# The lattice parameter c of ReB2 (P6_3/mmc) as a function of pressure

We look for the pressure at which the lattice parameter c of ReB2 (P6_3/mmc) reaches 7.3945 Å, within 0.0050 Å, using PET-MAD-S 1.6 in UPET 0.3.1. We can run at 0, 4, 8, 12 and 16 GPa only.

Starting at 0 GPa, the calculation yields 7.4894 Å. So far the result is too high. Given that pressure usually shortens the lattice parameters, 4 GPa is the natural next step, and it gives 7.4647 Å. A straight line through the last two runs reaches the target at about 15.4 GPa. The nearest available setting is 16 GPa, which gives 7.3947 Å. This lies within the tolerance of the target, so the search ends after three runs.